This section searches for the pressure that brings the density of BiSbTe3 (P3m1) to 7.154 g/cm³, within 0.020 g/cm³. All runs use r2SCAN+D3(BJ) in GPAW 26.7.0. Our runs are limited to the settings 0, 0.5, 1 and 2 GPa.

We start at 1 GPa and obtain 7.263 g/cm³. The current value is too high, and pressure raises the density. The next setting is therefore 0.5 GPa. It returns 7.162 g/cm³. Since the value is within the tolerance, the search ends.